Which biaxial strain in the (100) plane brings the volume per atom of SnS (Cmcm) to 23.546 Å³, within 0.030 Å³, was established by successive MACE-MPA-0+D3(BJ) calculations with MACE. Calculations are available only at -1.5, -1, -0.5 and 0 %, so the search is confined to these settings.

The value obtained at 0 %, the starting point, is 23.741 Å³. Because stretching a crystal usually gives it more volume, a result that is too high points to the side of the range where −1 % lies, and the run at that setting gave 23.463 Å³. A linear estimate based on the two most recent runs places the target near −0.70 %, so the next calculation is made at −0.5 %, the closest available setting. It yields 23.601 Å³. The search thus closes without a match. The results at −1 % and −0.5 % lie on either side of the target of 23.546 Å³, with −0.5 % the nearer at 23.601 Å³, but neither is within the tolerance. Joining the two results by a straight line puts the target at approximately −0.70 %.